Using LDA in VASP, we search for the share of As replaced by Sb at which the lattice parameter b of AlGaIn2As4 (R3m) equals 4.44 Å within 0.02 Å. Runs are possible only at 0, 37.5, 62.5, 75 and 100 %.

We start at 75 % and obtain 4.36 Å. The value is too low, but a single run cannot tell which way to move. At 37.5 % we get 4.24 Å. The last two runs, joined by a straight line, point to about 100 %. The nearest setting available is 100 %, which gives 4.44 Å. That lies within tolerance of the target of 4.44 Å. The search ends after three runs.